For CsAu (CsCl type), the pressure is sought at which the minimum direct gap equals 3.12 eV to within 0.05 eV. The minimum direct gap is calculated with GLLB-SC using GPAW 26.7.0. The structures used here are those obtained from a relaxation with r2SCAN. Calculations could be carried out only at the following settings: 0, 1, 2 and 4 GPa.

A first calculation was made at 4 GPa. It gave 2.59 eV. Since the first run already sat at the end of the range and fell short of the target, the only settings left to test are on the opposite side. Setting 1 GPa was taken next and gave 3.21 eV. Since the results at 1 GPa and 4 GPa bracket the target, 2 GPa was chosen next. The result was 2.97 eV. No available setting gives a result within the tolerance. The two settings on either side of the target of 3.12 eV are 1 GPa and 2 GPa, and the closer of them is 1 GPa, which gave 3.21 eV. Linear interpolation between their results indicates a setting of about 1.4 GPa.

The following table lists the runs in the order of their execution.

| pressure (GPa) | minimum direct gap (eV) |
|---|---|
| 4 | 2.59 |
| 1 | 3.21 |
| 2 | 2.97 |